I am looking for a crystal among 11 crystals of space group Fddd whose maximum zone-centre phonon frequency without LO shift is 461.5 cm⁻¹, give or take 20.0 cm⁻¹. Each candidate is calculated separately with PET-OMAD-S in UPET.

The candidates and their volumes per atom, taken from earlier calculations, are listed below.

| candidate | volume per atom (Å³) |
|---|---|
| Ga2Ru | 13.85 |
| Al2Ru | 13.69 |
| ZrAl2 | 18.45 |
| TiSi2 | 13.79 |
| LiAuTe | 25.44 |
| AgAuTe | 25.58 |
| Na2Pd3Se4 | 22.06 |
| In2Ru | 17.98 |
| NaC8 | 10.67 |
| AgAuSe | 21.93 |
| RuB2 | 8.75 |

Earlier results for crystals of space group Fddd show that those with a larger volume per atom mostly have a lower maximum zone-centre phonon frequency without LO shift. This relation guides the choice among the candidates.

1. The first calculation, for TiSi2, gives a maximum zone-centre phonon frequency without LO shift of 425.9 cm⁻¹.
2. Below the target, so next comes Al2Ru, whose volume per atom is smaller at 13.69 Å³. It gives 457.9 cm⁻¹.

That is within tolerance of the target, so this is the crystal the search was for.